The question was which of 10 crystals that contain tungsten had a formation energy of -0.611 eV/atom, within 0.030 eV/atom. I calculated the formation energy for one candidate at a time with r2SCAN+D3(BJ) in VASP 6.6.1. Here is the mean atomic mass for each candidate, which was known beforehand.

```
candidate  structure  mean atomic mass (u)
TaW3Se3S5         Cm                 94.14
ReWMoS6           Cm                 73.15
ZrW3Te4S4       P3m1                106.78
PtWTe4        P2_1/m                148.22
W2Se3S            Cm                106.11
NbW3Te8           Pm                138.77
WTeS          P6_3mc                114.50
TaWSeS3         P3m1                 89.99
TiW3SeS7        P3m1                 75.23
WMoSeS3           Cm                 75.82
```

I relied on a trend seen in earlier results for crystals that contain tungsten: a higher mean atomic mass mostly came with a higher formation energy. The first candidate was W2Se3S, and its formation energy came out as -0.701 eV/atom. Too low, so I moved to a higher mean atomic mass and tried WTeS, whose mean atomic mass is 114.50 u. The result was -0.469 eV/atom. A straight line through the last two results put the target at a mean atomic mass of about 109.36 u. Of the crystals left, ZrW3Te4S4 came nearest (106.78 u), and it gave -0.624 eV/atom. That was within the tolerance of the target, so this crystal was the one I was looking for.